### Selecting a crystal from the crystals that contain zirconium by its effective electron mass

Among 12 crystals that contain zirconium, we searched for one with an effective electron mass of 0.854 mₑ, within 0.060 mₑ, calculating one candidate at a time with VASP 6.6.1 at the PBE level.

The band gap of each candidate is known from earlier calculations and is listed in the following table.

```
candidate	band gap (eV)
Zr2HfSiO8 (I-4m2)	4.114
ZrSi2O6 (C222)	5.047
La4Zr3O12 (R-3)	3.993
Zr2HfGe2O10 (R-3m)	1.710
BaZr2PbO6 (Cmmm)	3.268
Zr3HfS8 (Amm2)	0.864
Zr2HfSiO8 (I-4)	4.087
ZrTiSn2O6 (R3m)	2.132
Zr3HfO8 (C222)	3.986
Zr4SeS7 (R3m)	0.384
Zr2HfTiS8 (P-4m2)	0.360
ZrSi2SnO8 (Cm)	3.454
```

Since earlier results for crystals that contain zirconium show that a larger band gap mostly goes with a larger effective electron mass, the candidates are chosen with this in mind.

1. A first calculation for Zr2HfSiO8 (I-4) gives 2.992 mₑ.
2. With the result above the target, we turned to Zr2HfTiS8, whose band gap of 0.360 eV is smaller, and found 0.183 mₑ.
3. A linear estimate from the last two results places the target near a band gap of 1.250 eV. The closest remaining candidate is Zr3HfS8, with 0.864 eV. It gives 0.196 mₑ.
4. The value lies below the target, and the next candidate, ZrTiSn2O6, has a larger band gap of 2.132 eV. It yields 1.422 mₑ.
5. On a linear estimate, the target should be met at a band gap near 1.545 eV. Zr2HfGe2O10, with a band gap of 1.710 eV, is the nearest of the remaining crystals and gives 0.654 mₑ.

The search therefore concludes without finding a suitable crystal. According to the guiding rule and the values obtained so far, the band gap of the wanted crystal should lie between 1.710 eV and 2.132 eV, but every untried candidate lies outside this window. The nearest value, 0.654 mₑ, was found for Zr2HfGe2O10.